Finding the biaxial strain in its plane that gives WMoSe4 (single layer) a chosen mean nearest-neighbour distance

For WMoSe4 (single layer), the biaxial strain in its plane is varied until the mean nearest-neighbour distance reaches 2.520 Å within 0.001 Å, with each run calculated by GFN1-xTB in tblite. At settings other than -2, -1, 0, +1 and +2 %, no runs could be done.

We start at -1 %, which gives 2.526 Å. Up to this point the value was too high. It is known that stretching a crystal usually moves its atoms apart, so the search moved to -2 % and obtained 2.520 Å. This is within the tolerance, so the search ended after two runs.